# Finding a crystal with a target band gap among crystals that contain aluminium

Our target is a band gap of 2.17 eV, with a tolerance of 0.10 eV, somewhere among 12 crystals that contain aluminium. We calculate the candidates one by one with rSCAN in VASP. The following table gives the mean nearest-neighbour distance for each candidate, as obtained in earlier calculations.

| candidate | structure | mean nearest-neighbour distance (Å) |
|---|---|---|
| Hf3AlC | Pm-3m | 2.4020 |
| ScTa2AlO8 | P2 | 1.9262 |
| YAlO3 | cubic perovskite | 1.9893 |
| MgAl2C2 | P-3m1 | 2.0954 |
| AlGa2N3 | I-4m2 | 1.9184 |
| Al2GaInN4 | Pm | 1.9178 |
| Al5As2P3 | I-4m2 | 2.3975 |
| AlIn2Sb2P | I-4m2 | 2.6372 |
| AlGa2P3 | I-4m2 | 2.3615 |
| TiAl3 | I4/mmm | 2.7026 |
| Al2SbAs | P-4m2 | 2.5364 |
| AlGaAsN | Pmm2 | 2.0956 |

To choose the next candidate, the workflow relies on earlier results for crystals that contain aluminium: in these, a larger mean nearest-neighbour distance mostly comes with a smaller band gap.

The search begins with Hf3AlC, whose band gap is 0.00 eV. The result is below the target. We move to a crystal with a smaller mean nearest-neighbour distance, ScTa2AlO8 at 1.9262 Å, and obtain 4.04 eV. Fitting a straight line to the last two results places the target at a mean nearest-neighbour distance of about 2.1464 Å. AlGaAsN, at 2.0956 Å, is the closest of those left, and its result is 0.00 eV. A linear estimate based on the last two results points to a mean nearest-neighbour distance of about 2.0046 Å. The nearest candidate still available is YAlO3, with 1.9893 Å. It gives 3.40 eV. A straight line through the last two results puts the target at a mean nearest-neighbour distance of about 2.0278 Å. Of the candidates left, MgAl2C2 comes nearest (2.0954 Å), and it gives 2.10 eV. This crystal therefore meets the target of 2.17 eV, and the search is complete after five runs.